## Crystals that contain tellurium: screening by formation energy

This entry searches 13 crystals that contain tellurium for a formation energy of -0.6413 eV/atom within 0.0100 eV/atom. Each candidate is calculated in turn with PBE+D3 in VASP 6.6.1.

Known volume per atom of the candidates, from earlier calculations:

```
candidate,structure,volume per atom (Å³)
Ga4TeSeS2,P3m1,24.806
Al4TeSe2S,P3m1,25.837
In4TeSe2S,P3m1,30.655
Ga3Te4,Fd-3m,29.054
LiSbTe2,R-3m,27.874
AgInTe2,R3m,33.731
Al4Te2SeS,P3m1,27.391
ZnCd2Hg2Te5,Imm2,33.599
BiSbTe3,R3m,33.447
In3Te4,Fd-3m,34.539
In4TeSeS2,P3m1,29.814
Ga2TeSe,P-6m2,27.901
Ga4TeSe2S,P3m1,25.621
```

In earlier results for crystals that contain tellurium, those whose volume per atom is larger mostly have a higher formation energy. The selection follows this rule, restricted to crystals that contain tellurium.

1. In3Te4 comes first and gives -0.2493 eV/atom.
2. This is too high, so a crystal with a smaller volume per atom is next: Al4TeSe2S, with 25.837 Å³. It gives -0.6370 eV/atom.

This crystal is the one sought, and the search ends after two runs.